### Finding the pressure at which ZrHfO4 (Pc) reaches a target density

Which pressure gives ZrHfO4 (Pc) a density of 8.027 g/cm³? We accept results within 0.030 g/cm³. The calculations use GPAW with PBEsol. The choice is limited to 0, 2.5, 5, 7.5 and 10 GPa. A run at a setting in between is not possible.

The first setting is 5 GPa. It gives 8.283 g/cm³. The last run gives a value that is too high. The next setting follows from the fact that pressure raises the density. It is 0 GPa, and it gives 8.030 g/cm³. This meets the target. The search is over after two runs.